### Search for a target volume per atom among crystals of space group Pmmm that contain oxygen

Which of 11 crystals of space group Pmmm that contain oxygen has a volume per atom of 24.0 Å³, within 0.2 Å³? To answer this, the volume per atom is computed for each candidate in turn, with PBE in CP2K 2026.2. The candidates and their known mean atomic mass are listed below.

| candidate | mean atomic mass (u) |
|---|---|
| W2SiGeO8 | 49.7 |
| BaCaZrHfO6 | 54.3 |
| TiNbW2O8 | 53.0 |
| Si2GeSnO8 | 31.3 |
| SrHfTiPbO6 | 61.7 |
| YCd4SbS3O | 77.2 |
| HfTiO4 | 48.4 |
| SiGe2SnO8 | 35.0 |
| SiGe2PbO8 | 42.4 |
| SrMgHfTiO6 | 43.4 |
| NbWO4 | 56.8 |

Earlier results for crystals of space group Pmmm that contain oxygen show that a higher mean atomic mass mostly goes with a larger volume per atom. This tendency guided the choice of candidates.

1. Starting with SrHfTiPbO6, the calculated value is 13.3 Å³.
2. The result lies below the target, so YCd4SbS3O, whose mean atomic mass is higher at 77.2 u, is calculated next. It yields 24.0 Å³.

This crystal is therefore the one sought.